We want the biaxial strain in its plane at which CoTe2 (single layer) has a work function of 4.67 eV, to within 0.01 eV. The runs use AM05 in SIESTA. The available settings are -1, 0, +1 and +2 %. There are no runs at any other setting.

First run, at +2 %: 4.78 eV.

We started at one end of the settings and landed too high. So the search continues on the only side left, with 0 %, giving 4.71 eV.

On a straight line through the last two results, the target sits at about -1.1 %. At -1 %, the nearest setting, we get 4.67 eV.

That is within the tolerance, so the search stops here.